The task is to pick, from 12 films that contain sodium, a crystal whose ionisation energy is 7.50 eV, within 0.20 eV. The ionisation energy is computed with LDA in CP2K, one candidate after another. Here is the band gap for each candidate, taken from earlier calculations:

| candidate | crystal structure | film | band gap (eV) |
|---|---|---|---|
| NaAsHF5(001) | – | 8 Å, H at the surface | 5.5 |
| NaYAsBr(11-20) | R3m | 8.2 Å | 1.5 |
| Na2Te(111) | antifluorite | 8.2 Å | 2.2 |
| NaAsClF5(001) | – | 8 Å, Cl at the surface | 3.5 |
| NaMgSb(001) | P4/nmm | 7.6 Å | 1.2 |
| NaNO2(010) | Imm2 | 10.8 Å | 1.9 |
| Na3Bi(10-10) | P6_3/mmc | 4.7 Å | 0.2 |
| Na2Se(110) | antifluorite | 14.5 Å | 1.9 |
| NaAsF6(001) | – | 8 Å, F at the surface | 5.2 |
| NaAsBrF5(001) | – | 8 Å, Br at the surface | 2.8 |
| NaBiS2(11-20) | R-3m | 8.0 Å | 1.6 |
| NaSbO2(001) | C2/c | 8.7 Å | 1.6 |

Among films that contain sodium, the earlier results show a trend: a larger band gap mostly comes with a higher ionisation energy. This tells us where to look.

First up is NaAsF6(001), and its ionisation energy is 9.89 eV.

The value is above the target. A crystal with a smaller band gap is needed, so I took NaAsClF5(001) (band gap of 3.5 eV), and it gives 8.06 eV.

From a straight line through the two most recent results, the target should sit at a band gap of about 3.0 eV. The best match left is NaAsBrF5(001) at 2.8 eV, giving 7.43 eV.

This crystal matches the target within tolerance, which ends the search.